Target density for NaAgO (half-Heusler): search over biaxial strain in the (001) plane

At which biaxial strain in the (001) plane does the density of NaAgO (half-Heusler) reach 5.717 g/cm³, within 0.020 g/cm³? Calculations with PBEsol in SIESTA answer this. Only the settings -2, -1, 0, +1 and +2 % are available for runs.

A first run at 0 % yields 5.555 g/cm³. So far the value is too low. Given that stretching a crystal usually lowers its density, -1 % is run next and produces 5.636 g/cm³. The linear estimate from the last two runs is about -2.0 %. The next run uses the nearest available setting, -2 %, and gives 5.719 g/cm³. This meets the target 5.717 g/cm³ within the tolerance. The search ends here, after three runs.